The question is which strain along [0001] under uniaxial stress brings the mean nearest-neighbour distance of ZnTe (P6_422) to 2.7516 Å, within 0.0008 Å. Each run uses LAK in VASP. Runs can be made at 0, +0.75, +1.5 and +2.25 % and at no other settings.

Run one: 0 %, with 2.7462 Å.

The value so far is too low. Since stretching a crystal usually moves its atoms apart, the next run uses +0.75 %, which gives 2.7502 Å.

Not far enough yet. Continuing to +1.5 % gives 2.7540 Å.

No setting meets the target of 2.7516 Å. It lies between the results of the neighbouring settings +0.75 % and +1.5 %, but neither is within tolerance. The closest is +0.75 %, at 2.7502 Å. A straight line between the two results reaches the target at about +1.03 %.